Candidate search for a specified formation energy among crystals that contain tin

Among 12 crystals that contain tin, a crystal with a formation energy of −0.6883 eV/atom, within 0.0500 eV/atom, was sought. Candidates were calculated one after another using PET-MAD-S 1.6 in UPET 0.3.1.

The following values of mean nearest-neighbour distance, one per candidate, came from earlier calculations.

| candidate | structure | mean nearest-neighbour distance (Å) |
|---|---|---|
| LaYPt4Sn4 | P4mm | 2.7800 |
| HfSn | P2_13 | 2.9286 |
| Ir5Sn7 | I4mm | 2.6564 |
| Cs2SnPbCl6 | Fm-3m | 3.0290 |
| Nb3Sn | Cu3Au type | 2.9829 |
| La3Sn7 | Cmmm | 3.2315 |
| Si5Ge4SnC2 | Pm | 2.1558 |
| CdSnPbTe3 | P3m1 | 3.1354 |
| Si5Ge3Sn2 | Imm2 | 2.4445 |
| LiCu3Sn2 | P-3m1 | 2.5185 |
| Li3SnC2 | Imm2 | 1.9374 |
| SnC | Pnnm | 1.8630 |

Candidates were picked using a trend seen in earlier results for crystals that contain tin, where those with a larger mean nearest-neighbour distance mostly showed a lower formation energy.

Starting with HfSn, the result was −0.2996 eV/atom. Being too high, the value called for a crystal with a larger mean nearest-neighbour distance. La3Sn7, at 3.2315 Å, was chosen and gave −0.6997 eV/atom. This crystal was accepted as the one sought, which ended the search.